Searching crystals that contain indium for a chosen band gap

We looked among 11 crystals that contain indium for one whose band gap came to 2.503 eV, within 0.080 eV, calculating one candidate after another with PBEsol in Quantum ESPRESSO 7.5. The calculations started from structures that had already been relaxed with PBE. Each candidate's mean atomic mass was already available and is listed below.

| candidate | mean atomic mass (u) |
|---|---|
| Al2GaInO6 (Cm) | 33 |
| Al2GaInN4 (I-42m) | 37 |
| ZnIn2Se4 (I-4) | 87 |
| YSc6InN8 (Pmm2) | 37 |
| Y2AlGa2InN6 (P1) | 45 |
| ScInPN (P3m1) | 51 |
| InAuH2O4 (Pm) | 47 |
| NaInTe2 (I4/mcm) | 98 |
| InCd2N (Cmcm) | 88 |
| Mg2In3Ag3 (P-6m2) | 90 |
| Ga2In3Sb2P3 (Cm) | 82 |

Earlier results for crystals that contain indium showed that those with a higher mean atomic mass mostly had a smaller band gap, and this guided the choice. First came InCd2N, and its band gap turned out to be 0.000 eV. The result fell short, so a crystal with a lower mean atomic mass came next. Al2GaInO6, at 33 u, gave 2.558 eV. That was close enough to 2.503 eV, so this crystal was the one the search had been looking for. It took two runs.